## Finding the strain along [001] under uniaxial stress that gives ZrTiPb2O6 (I4mm) a chosen volume per atom

For ZrTiPb2O6 (I4mm), we want the strain along [001] under uniaxial stress that gives a volume per atom of 13.38 Å³ within 0.01 Å³. Calculations with PBEsol in VASP settle this. Keep in mind that runs can be done only at 0, +0.8, +1.6 and +2.4 %.

The search begins with a run at 0 %, which gives 13.33 Å³. Our value is too low. It is known that stretching a crystal usually gives it more volume. Following that, we try +0.8 % and obtain 13.38 Å³. That is close enough to the target of 13.38 Å³, and the search stops.